**Finding the biaxial strain in the (001) plane at which HfMoO5 (Pm) reaches a target band gap**

We look for the biaxial strain in the (001) plane at which HfMoO5 (Pm) has a band gap of 0.370 eV. A difference of 0.003 eV is allowed. The runs use PW91 in SIESTA 5.4.2. Before these calculations, all structures had been relaxed with PBEsol. Only a fixed set of settings can be used. These are -1.5, -0.75, 0, +0.75 and +1.5 %.

The first setting is -1.5 %. It gives 0.584 eV. The first setting lies at the end of the range. Its value is too high. So the search continues on the one side that is left, with 0 %. This gives 0.417 eV.

By a straight line through the last two runs, the target lies near +0.42 %. The nearest setting is +0.75 %. It yields 0.380 eV. This is closer, but still short of the target. The next run is at +1.5 %, further on. The result is 0.372 eV. This is close enough to 0.370 eV. The search ends after four runs.